Candidates are drawn from 11 crystals of space group R-3c, and for each in turn the mean nearest-neighbour distance is calculated with PBEsol in the unnamed code. The aim is a value of 1.9224 Å, within 0.0400 Å. For all candidates the mean atomic mass is available in advance:

```
candidate,mean atomic mass (u)
YAlO3,33
LiBiSe3,91
NbAl5,38
Cs6BrCl3O,91
ScAlO3,24
LaMnO3,48
LaAlO3,43
Na2Br3,57
NiAu2Sn3,135
LaScO3,46
LuScO3,54
```

The choice is guided by earlier results for crystals of space group R-3c, in which a higher mean atomic mass is mostly accompanied by a larger mean nearest-neighbour distance. Starting with NbAl5, one obtains 2.7370 Å. The result exceeds the target. The next candidate is therefore ScAlO3, whose mean atomic mass is lower at 24 u, and it yields 1.9107 Å. As the value meets the target of 1.9224 Å within the tolerance, the search ends with this crystal.